# Tuning the uniaxial stress of Zr2HfTiO8 (I-42m) by strain along [001] under uniaxial stress

We ask at which strain along [001] under uniaxial stress the uniaxial stress of Zr2HfTiO8 (I-42m) reaches 2.031 GPa, within 0.400 GPa. r2SCAN calculations in VASP answer this. Calculations are available only at -1.5, -0.75, +0.75 and +1.5 %.

The first run, at -1.5 %, gives -4.691 GPa. Because more stretching needs more tensile stress, a result that is too low points to +0.75 %. That setting gives 2.200 GPa. The tolerance is met, and the search ends here. An interpolation between the runs places exactly 2.031 GPa at about +0.695 %.